The aim is to find the share of B replaced by Ga at which the volume per atom of AlB3N4 (Amm2) reaches 11.11 Å³, within 0.20 Å³. Calculations with PET-MAD-S 1.6+D3(BJ) in UPET are used to answer this. Runs can be performed at 0, 33.3, 66.7 and 100 %, and at no settings in between.

The search begins at 33.3 %, with a result of 8.13 Å³.
The result falls short of the target, and one run is not enough to tell which way to go. At 66.7 %, the second run yields 9.58 Å³.
Moving on in the same direction, the next run at 100 % yields 11.04 Å³, as the previous step was not large enough.
That value is close enough to the target of 11.11 Å³, and no further runs are needed.